The search covers 11 crystals that contain oxygen, looking for a mean nearest-neighbour distance of 1.7467 Å with a tolerance of 0.0200 Å. Each candidate is calculated separately with PET-OMat-S in UPET 0.3.1.

The table gives the known mean atomic mass of every candidate.

| candidate | structure | mean atomic mass (u) |
|---|---|---|
| Ba2ZrSnO6 | Fm-3m | 58.1 |
| VAlO3 | R-3 | 25.2 |
| Y4Zr3HfO14 | R-3m | 46.9 |
| BaPbO3 | R3m | 78.5 |
| CO2 | Fd-3m | 14.7 |
| Ti2TaNbO8 | Pmmm | 41.5 |
| KNbCdWO6 | F-43m | 52.4 |
| Y2Si2O7 | C2/m | 31.5 |
| NbSi2BiO8 | I-4m2 | 40.5 |
| MnRu3O8 | C2/m | 40.5 |
| Na2HfWO6 | R-3 | 50.4 |

Earlier results for crystals that contain oxygen show that those with a higher mean atomic mass mostly have a larger mean nearest-neighbour distance, and this guides the choice of candidates. CO2 comes first and gives 1.3724 Å. The next candidate, MnRu3O8, has a higher mean atomic mass of 40.5 u, chosen because the last result was too low. Its result is 1.9387 Å. A linear estimate from the last two results places the target near a mean atomic mass of 31.8 u. The closest remaining candidate is Y2Si2O7 (31.5 u), which yields 1.7556 Å. With this result the crystal sought is found, and no further candidates are examined.